Calculations with PBEsol in VASP 6.6.1 are used to track down the thickness of a film with (001) faces at which the band gap of Na2SO4 (Fddd) comes to 4.896 eV, allowing a margin of 0.007 eV. Because runs can only be performed at 6.2, 9.3, 12.3 and 15.4 Å, the question comes down to choosing among these settings.

A first calculation at 6.2 Å yields 4.766 eV.

Since the opening run was already at an extreme setting and fell short, the search could only move in one direction from there. It turned next to 12.3 Å, which yields 4.881 eV.

That moved in the right direction without quite getting there, and a run further on at 15.4 Å gives 4.901 eV.

This is within the tolerance of the target value, so no further runs are needed.